The search described below seeks the share of Bi replaced by Sb at which Bi2Te2Se (single layer) has a band gap of 1.230 eV, within 0.020 eV, with every run done with HSE06@PBE in GPAW. Before these calculations, all structures were relaxed with PBE. Runs are available at 0, 25, 50, 75 and 100 % and at no other settings, which means the setting in question can only be one of these.

The first run, at 0 %, gives 1.494 eV. The first run sat at one end of the available settings, and its value came out too high. That left settings on one side only, so the search moved to 50 %, which gave 1.298 eV. A linear estimate from the last two results places the target near 67 %. The closest setting available is 75 %, where the value is 1.283 eV. The change went the right way but fell short, and a run further along, at 100 %, yields 1.169 eV. Although 1.230 eV falls between the results of the adjacent settings 75 % and 100 %, neither lies within the tolerance, so the search ends without a match. The best available setting is 75 %, giving 1.283 eV, and interpolating linearly between the two results gives about 87 %.